Strain along [100] under uniaxial stress and the mean nearest-neighbour distance of Cu4SbAs (P4mm)

For Cu4SbAs (P4mm), the question was at which strain along [100] under uniaxial stress its mean nearest-neighbour distance would equal 2.4973 Å, within 0.0005 Å. It was answered with PET-OMAD-S calculations run in UPET. The calculations could be set up only at the following settings: -2, -1, 0, +1 and +2 %.

The first run, at 0 %, gave 2.5042 Å. The value exceeded the target, and one run alone gave no direction. A run at −1 % followed and gave 2.5057 Å.

The direction proved wrong, and the search went to +2 % on the other side, where the value was 2.4976 Å. That value was close enough to 2.4973 Å, and the search stopped there, having taken three runs.